Problem: at which share of Mg replaced by Ge does the mean nearest-neighbour distance of Mg3ZnO4 (Cmmm) reach 2.238 Å, within 0.020 Å? Calculations with PBE in GPAW answer this. Results can be obtained for 0, 33.3, 66.7 and 100 %, and for no other settings.

At 33.3 %, the first run gives 2.159 Å.

Too low so far. A second run at 66.7 %, needed to see the direction, gives 2.171 Å.

The value moved toward the target without reaching it. Going further, to 100 %, gives 2.276 Å.

Final answer: none of the settings works. The results for 66.7 % and 100 %, two neighbouring settings, bracket the target of 2.238 Å, but both lie outside the tolerance. The best is 100 %, with 2.276 Å. Linear interpolation reaches the target at roughly 88 %.

Listed below, in order of execution, are the runs described so far.

```
share replaced (%),mean nearest-neighbour distance (Å)
33.3,2.159
66.7,2.171
100,2.276
```